We looked for the biaxial strain in the (110) plane at which Mn2Pd5Pt (P4/mmm) has a density of 12.25 g/cm³, to within 0.02 g/cm³, using PBEsol in VASP 6.6.1. Runs were only possible at -1.6, -0.8, 0, +0.8 and +1.6 %.

We started at 0 %, which gave 12.15 g/cm³. Because stretching a crystal usually lowers its density and the last result was too low, the next setting followed directly: -1.6 %. Its run gave 12.36 g/cm³. Following a straight line through the last two points, the target should be reached near -0.76 %. We used -0.8 %, the nearest available setting, and obtained 12.26 g/cm³. With 12.26 g/cm³ at -0.8 %, the 12.25 g/cm³ target was reached in three runs.